On the pressure required for a given volume per atom in CoSi2 (fluorite)

This page records a search for the pressure that brings the volume per atom of CoSi2 (fluorite) to 12.353 Å³ (tolerance 0.020 Å³), using PBEsol as implemented in Quantum ESPRESSO 7.5. The setting may take the values 0, 1.5, 3 and 4.5 GPa and no others.

The first run, at 0 GPa, gives 12.483 Å³. So far the value is too high. It is known that pressure lowers the volume per atom. The search therefore continues with 3 GPa, and the result is 12.299 Å³. A linear estimate from the last two results places the target near 2.1 GPa, so the next run is made at 1.5 GPa, yielding 12.391 Å³. The results for 1.5 GPa and 3 GPa, which are neighbours among the available settings, lie on opposite sides of 12.353 Å³, and neither is within the tolerance. The closest result is that of 1.5 GPa, namely 12.391 Å³. Drawing a straight line between the two results, the target is met at about 2.1 GPa.